Using PBEsol in the unnamed plane-wave code, I searched for the share of N replaced by P at which the calculated mean nearest-neighbour distance of BN (wurtzite) equals 1.619 Å to within 0.020 Å. Calculations can be carried out only at the following settings: 0, 16.7, 50, 83.3 and 100 %.

I began at 100 % and obtained 1.952 Å. Starting from an extreme setting gave a value that was too high. With every remaining setting on one side, 50 % was tried next, and the result was 1.682 Å.

The value moved toward the target without reaching it. I therefore continued to 16.7 % and obtained 1.611 Å. The result agrees with the target within the tolerance, and the search was complete after three runs. Between the computed settings, 1.619 Å would be reached exactly at approximately 20.5 %.